A screen of crystals that contain cobalt for a chosen band gap

Which of 11 crystals that contain cobalt has a band gap of 4.41 eV, within 0.20 eV? The band gap is calculated for one candidate at a time with mBJ in VASP 6.6.1. The crystal structures used here were relaxed beforehand with r2SCAN. The candidates are listed below together with their mean atomic mass, which does not need to be calculated.

| candidate | structure | mean atomic mass (u) |
|---|---|---|
| CdCoC2O6 | R-3 | 29 |
| Co2SiGe | P2_1 | 55 |
| ZnCr4CoO8 | F-43m | 33 |
| TiCoBi | half-Heusler | 105 |
| CaCr4CoO8 | F-43m | 31 |
| Ti2CoIrSb2 | P-4m2 | 98 |
| Cr4CdCoO8 | F-43m | 36 |
| MgCr4CoO8 | F-43m | 30 |
| CoCO3 | R-3c | 24 |
| Sr4CoCuN4 | C2/m | 53 |
| Co4Si3Ge | R3 | 49 |

The choice of candidates is guided by earlier results for crystals that contain cobalt: there, a higher mean atomic mass mostly comes with a smaller band gap. The search begins with ZnCr4CoO8, which gives 2.69 eV. To bring the value up, the next candidate should have a lower mean atomic mass. The choice is CoCO3, at 24 u, which gives 4.46 eV. This value matches 4.41 eV within the tolerance, so this crystal is the one that was looked for.